**Search among crystals of space group P4mm that contain oxygen for a given density**

Which of 16 crystals of space group P4mm that contain oxygen has a density of 5.74 g/cm³, within 0.10 g/cm³? The density is calculated for one candidate at a time with PBE in VASP. For all candidates the mean atomic mass is available in advance:

```
candidate  mean atomic mass (u)
ScBiO3                       60
NaBiO2                       66
VInAg2O5                     51
InAg2SbO5                    59
BaYCuAgO5                    53
KTaAl2O6                     37
RhBiSO2                      75
KLaTaInO6                    57
CuBiO2                       76
SrSn2PbO6                    63
NaZr2BiO6                    51
Ta3NbO10                     57
ZrSnPb2O6                    72
CaTiO3                       27
Ca2HfSnO6                    47
K3TaNb2O9                    42
```

Within crystals of space group P4mm that contain oxygen, earlier work shows that a higher density is mostly found together with a higher mean atomic mass, and candidates are chosen accordingly.

The first calculation, for KTaAl2O6, yields 5.21 g/cm³. With the result below the target, K3TaNb2O9 follows, having a mean atomic mass of 42 u, which is higher. Its result is 5.23 g/cm³. The result falls short of the target. The next candidate is therefore Ca2HfSnO6, whose mean atomic mass is higher at 47 u, and it yields 5.67 g/cm³. This crystal meets the target within the tolerance and is the one sought, found after three runs.